Mean nearest-neighbour distance of Mg2SeS (R3m) as a function of thickness of a film with (11-20) faces

Calculations with PBE in VASP were used to find the thickness of a film with (11-20) faces that brings the mean nearest-neighbour distance of Mg2SeS (R3m) to 2.4636 Å within 0.0020 Å. The computed settings are restricted to 4.1, 6.2, 8.3 and 10.3 Å.

Starting at 6.2 Å, the calculation gives 2.4509 Å.

This is below the target. A single run does not show which direction to take, so a second run was made at 10.3 Å, giving 2.4643 Å. The result agrees with the target of 2.4636 Å within the tolerance, so no further runs were made.